Among 11 crystals of space group C2, we looked for one with a static permittivity of 10.27, within 0.20. The static permittivity was calculated with PBEsol in the unnamed code, candidate by candidate. We started from earlier results. The table gives the band gap for each candidate.

```
candidate,band gap (eV)
Mg3ZnTe2Se2,1.946
Y2ScCuAg2O6,2.343
Li2Ga2SeS3,2.736
AlAgSiTe2Se2,1.454
Li2ZnSiSe2S2,2.156
Na3LiH8N4,2.041
MgZn3Te2Se2,1.381
Mg3ZnSe2S2,2.486
MgZn3Se2S2,1.878
Si2Ge3SnN8,1.897
Li2Al2TeSe3,2.538
```

Earlier results for crystals of space group C2 showed a pattern. Those with a larger band gap mostly had a lower static permittivity. This guided the choice.

A first calculation on Mg3ZnTe2Se2 gave a static permittivity of 8.55.

Too low. The next candidate needed a smaller band gap. MgZn3Te2Se2 had 1.381 eV and gave 10.24.

That result lay within the tolerance. This was the crystal looked for, found after two runs.